# Finding the right density among crystals that contain oxygen

Which of 10 crystals that contain oxygen has a density of 6.4 g/cm³, within 0.2 g/cm³? We calculate the density with SCAN in VASP 6.6.1, one candidate at a time. Here is the mean atomic mass of each candidate. These values are already known.

```
candidate,structure,mean atomic mass (u)
BaSrHfTiO6,F-43m,54.7
AlGaO3,R3m,28.9
HfSO,P2_13,75.5
Cr3GaO,Pm-3m,48.3
LaScB2O6,R-3,30.1
GePbO4,Cmmm,57.3
Sr2ZrPbO6,Fm-3m,57.0
AlInO3,I4/mcm,38.0
CsO2,I4/mmm,55.0
ZnCdO2,P4/mmm,52.4
```

Among crystals that contain oxygen, a higher mean atomic mass mostly goes with a higher density, according to earlier results. That helps us pick the next candidate.

We begin with CsO2 and get 4.0 g/cm³. This is too low, so we go to a crystal with a higher mean atomic mass. That is HfSO, with 75.5 u. Its result is 8.4 g/cm³. The result is too high. We move to a lower mean atomic mass and take GePbO4 (57.3 u). It gives 8.2 g/cm³. This is too high, so we go to a crystal with a lower mean atomic mass. That is Sr2ZrPbO6, with 57.0 u. Its result is 6.4 g/cm³. This is the crystal we were looking for.